For K2TaNbO6 (P4/mmm), the pressure is sought that gives a mean nearest-neighbour distance of 2.1083 Å to within 0.0020 Å. Each setting is evaluated with LDA in SIESTA 5.4.2. Runs can be carried out at 0, 5, 10 and 15 GPa, and at no other settings.

The search begins at 15 GPa, where the result is 2.0957 Å. Given that pressure usually brings the atoms closer together, and that the present value is too low, the setting 5 GPa follows. Its result is 2.1226 Å.

According to a linear estimate from the last two runs, the target lies at about 10.3 GPa. A run at the nearest available setting, 10 GPa, gives 2.1085 Å. Since the target of 2.1083 Å is met within the tolerance, the search stops here.